**Reaching a chosen band gap in Rb2SnBr6 (Fm-3m) by adjusting biaxial strain in the (001) plane**

For Rb2SnBr6 (Fm-3m), we search for the biaxial strain in the (001) plane that yields a band gap of 1.018 eV, allowing a deviation of 0.010 eV. Each trial is a calculation with PBEsol in VASP 6.6.1. The settings available for the runs are limited to -2.25, -1.5, -0.75 and 0 %.

At 0 %, the initial run gives a value of 1.117 eV. With the first setting at the end of the range giving a value that is too high, there is only one direction left in which to look. The search therefore continues with -0.75 %, which yields 1.055 eV. A straight line through the last two runs reaches the target at about -1.20 %. The nearest available setting is -1.5 %, and there the result is 0.992 eV. No available setting reaches the target. The two neighbouring settings -1.5 % and -0.75 % bracket 1.018 eV, yet both results miss it by more than the tolerance. Of these, -1.5 % comes closest with 0.992 eV, and a linear interpolation places the target at about -1.19 %.